Calculations with rVV10 in the unnamed code are used to find the biaxial strain in the (010) plane that brings the minimum direct gap of H4C9N2O (C2/m) to 1.383 eV, within 0.008 eV. Calculations can be done at -2, -1, 0, +1 and +2 % and at no other setting.

The first value, obtained at 0 %, is 1.469 eV.

The value is too high. Since a single run does not show the direction, a second one follows at −2 % and gives 1.381 eV.

That meets the target: at −2 % the value is 1.381 eV, after two runs.